Finding the share of Ag replaced by Pd at which Ag (fcc) reaches a wanted transverse speed of sound

For Ag (fcc), we ask which share of Ag replaced by Pd gives a transverse speed of sound of 1.86 km/s, with a tolerance of 0.02 km/s, and answer it with EAM runs in LAMMPS. Runs can be performed at 0, 25, 50, 75 and 100 %, but not at any intermediate setting.

Starting at 25 %, we obtain 1.83 km/s.

That is below the target. A second run, at 50 %, gives 1.87 km/s and shows the direction. This matches the target of 1.86 km/s within the tolerance, so the search ends.